### Matching a required density within crystals of three elements

The target is a density of 4.49 g/cm³, with a tolerance of 0.20 g/cm³, among 12 crystals of three elements. Each candidate is calculated separately with r2SCAN+D4 in VASP.

The following list gives the mean atomic mass of each candidate, known in advance.

```
candidate  structure  mean atomic mass (u)
ZnCdSe2         P3m1                 83.93
GaIn3Te4        P3m1                115.57
Bi2SeO2       I4/mmm                105.79
Mg4Te3Se        P3m1                 69.87
MgCd2Se3        P3m1                 81.01
MgCdO2          P3m1                 42.18
Ga4Sb3P        P-43m                 84.39
InAlSb2        P-4m2                 96.33
InHO2         Pmn2_1                 36.96
NaHO            Pbcm                 13.33
MgB2H8        P4_2nm                  4.91
LiAsO3           R-3                 25.97
```

In earlier results for crystals of three elements, the mean atomic mass and the density mostly rise together. A higher mean atomic mass therefore points to a higher density, and that guides the choice.

The first candidate is MgCdO2, with a density of 5.02 g/cm³.

To bring the value down, the next candidate has a lower mean atomic mass: InHO2 (36.96 u). The result is 6.16 g/cm³.

InHO2 broke the rule of thumb and moved the result away from the target, so more than the mean atomic mass is involved. The search continues. To bring the value down, the next candidate has a lower mean atomic mass: NaHO (13.33 u). The result is 2.38 g/cm³.

The straight line through the two most recent results crosses the target at a mean atomic mass of about 26.52 u. LiAsO3, at 25.97 u, is the closest candidate left and gives 4.62 g/cm³.

That matches the target within the tolerance, so the search stops with this crystal.